## Among crystals that contain scandium, one crystal with the wanted minimum direct gap

One at a time, 12 crystals that contain scandium are examined with LDA in CP2K to find a crystal whose minimum direct gap comes to 0.401 eV, within 0.050 eV. The crystal structures used here had previously been relaxed with PBE+D3(BJ). For each candidate, the mean atomic mass is available in advance, as shown here.

| candidate | mean atomic mass (u) |
|---|---|
| Sc4Te3Se3 (P2/m) | 80 |
| LaScTe3 (P3m1) | 113 |
| ScSb3Te6 (R3m) | 118 |
| ScB7N8 (Amm2) | 15 |
| Sc3BiTe5Se (Cm) | 106 |
| Sc2Bi2Te3Se3 (Cm) | 113 |
| Sc2Sb2Te3S3 (Cm) | 81 |
| ScBN2 (R3) | 21 |
| Sc2Br3F3 (R3) | 48 |
| ScHS2 (Cmc2_1) | 28 |
| ScSb3Te2Se4 (R3m) | 98 |
| Sc2Te2Se (R3m) | 85 |

In crystals that contain scandium, as earlier calculations show, a higher mean atomic mass mostly coincides with a smaller minimum direct gap. The search takes this tendency as its guide.

1. Calculated first, ScHS2 has a minimum direct gap of 1.493 eV.
2. Too high, then. Moving to a higher mean atomic mass leads to Sc4Te3Se3 (80 u), for which the calculation returns 0.391 eV.

This is the crystal the search was meant to find, and it took two runs to reach it.